Tuning the minimum direct gap of Li2AsPS6 (Cm) by biaxial strain in the (100) plane

This search looks for the biaxial strain in the (100) plane at which the minimum direct gap of Li2AsPS6 (Cm) hits 3.195 eV to within 0.006 eV, using G0W0@PBE as implemented in VASP 6.6.1. Keep in mind that the geometries were taken from an r2SCAN relaxation done beforehand. The setup allows runs at 0, +1, +2 and +3 % and at nothing in between.

A first calculation at +2 % yields 3.281 eV. That is too high, and a single run does not tell us which way to go, so we make a second run at +1 %. It gives 3.241 eV.

Fitting a straight line to the last two runs gives an estimate of about -0.2 %. We take 0 %, as close as we can get, and obtain 3.196 eV. That is close enough to 3.195 eV to count, so the search ends after three runs.